**Finding the biaxial strain in the (100) plane that gives AlGaInP3 (Cm) a chosen mean nearest-neighbour distance**

The target is a mean nearest-neighbour distance of 2.396 Å for AlGaInP3 (Cm), within 0.001 Å, and the variable to adjust is the biaxial strain in the (100) plane. Each run was a calculation with PBEsol in VASP 6.6.1. Because the available runs cover just -1.6, -0.8, 0, +0.8 and +1.6 %, the question can only be answered to the resolution of these settings.

A first run was made at −1.6 %, and the result is 2.374 Å.

It is known that stretching a crystal usually moves its atoms apart. As the result up to this point was too low, this pointed towards 0 %, which gave 2.385 Å.

A straight line through the last two runs reaches the target at about +1.60 %. The nearest available setting is +1.6 %, which gives 2.396 Å.

This lies close enough to the target of 2.396 Å, and the search was therefore stopped after three runs.

A summary of each run, in the sequence in which they were made, is given in the table below.

```
strain (%)  mean nearest-neighbour distance (Å)
−1.6                                      2.374
0                                         2.385
1.6                                       2.396
```